# Target lattice parameter c for TaNbP2 (Pmm2): a search over the share of P replaced by C

This section describes how I searched for the share of P replaced by C at which the lattice parameter c of TaNbP2 (Pmm2) equals 5.495 Å within 0.020 Å, with calculations at the PBE level in GPAW. Only 0, 12.5, 62.5, 87.5 and 100 % can be used as settings.

The first run, at 87.5 %, gives 5.365 Å.

This is below the target, and a single run does not show which way to go, so I made a second run at 12.5 %. It gives 5.716 Å.

Drawing a straight line through the two most recent results puts the target at roughly 60 %. The nearest setting I can use is 62.5 %. It gives 5.499 Å.

That is close enough to the target of 5.495 Å, and no further runs were needed.

All runs discussed above are listed in the table that follows, from first to last.

```json
[
  {"share replaced (%)": 87.5, "c (Å)": 5.365},
  {"share replaced (%)": 12.5, "c (Å)": 5.716},
  {"share replaced (%)": 62.5, "c (Å)": 5.499}
]
```